Cd4TeSeS2 (Amm2): the biaxial strain in the (100) plane needed for a wanted density

The aim is to find the biaxial strain in the (100) plane at which Cd4TeSeS2 (Amm2) has a density of 5.38 g/cm³, to within 0.01 g/cm³. I use PBEsol in GPAW. Available settings: -1.6, -0.8, 0, +0.8 and +1.6 %. Calculations at other settings are not possible.

My first run is at -0.8 %. It gives 5.46 g/cm³.

My current result is too high, and stretching a crystal usually lowers its density. I therefore chose +0.8 % and obtained 5.37 g/cm³.

The value is close enough to 5.38 g/cm³, so I end the search after two runs.

By interpolation, the setting for exactly 5.38 g/cm³ is about +0.622 %.